Which of 9 sheets that contain sulfur has an electron affinity of 4.15 eV, within 0.06 eV? Electron affinity is calculated one candidate at a time with rev-vdW-DF2 in VASP. All structures had been relaxed with PBE+D3(BJ) before these calculations. Earlier calculations give the band gap of each candidate:

| candidate | form | band gap (eV) |
|---|---|---|
| W2SeS3 | single layer | 1.82 |
| Mo2SeS3 | single layer | 1.70 |
| ZrHf3Se7S | 2 layers | 0.38 |
| MoS2 | turned 180°, S over a hollow | 1.24 |
| WTeS | 2 layers | 0.94 |
| ZrS2 | turned 180°, S over S | 0.92 |
| GaS | single layer | 2.50 |
| WS2 | 2 layers | 1.35 |
| SnS2 | 5 layers | 1.30 |

For sheets that contain sulfur, earlier results link a larger band gap mostly to a smaller electron affinity, which guides the next choice.

Beginning with MoS2, the result is 4.38 eV.

This is too high, so a crystal with a larger band gap is taken next: WS2, whose band gap is 1.35 eV. It gives 4.15 eV.

It is within tolerance, so this is the crystal sought.